**Search among crystals that contain lead for a crystal with a specified bulk modulus**

To identify a crystal with a bulk modulus of 24.2 GPa (tolerance 1.0 GPa) among 11 crystals that contain lead, PBE+D3(BJ) calculations were run in CP2K 2026.2 for one candidate at a time. The volume per atom of each candidate, known from earlier calculations, is listed below.

```
candidate	structure	volume per atom (Å³)
Ba3PbO	Pm-3m	33.831
GePb4C3	P-43m	22.405
GePb2C	P-4m2	25.068
CsPbCl3	cubic perovskite	36.394
Sr3PbO	Pm-3m	27.831
Ba2CaPbO	P4/mmm	30.360
CsPbF3	cubic perovskite	23.458
CsPbI3	cubic perovskite	50.943
Ag2Pb3	P-3m1	26.511
CsPbBr3	cubic perovskite	41.747
Ca3PbO	Pm-3m	22.679
```

Earlier results for crystals that contain lead showed that those with a larger volume per atom mostly had a lower bulk modulus. This guided the choice of candidates.

For Ag2Pb3, the first crystal calculated, the result was 52.6 GPa. The next candidate, CsPbBr3, was chosen for its larger volume per atom of 41.747 Å³, because the previous value was too high. It gave 20.7 GPa. The next candidate, CsPbCl3, was chosen for its smaller volume per atom of 36.394 Å³, because the previous value was too low. It gave 24.0 GPa. This value agreed with the target of 24.2 GPa within the tolerance, and the crystal was taken as the one sought.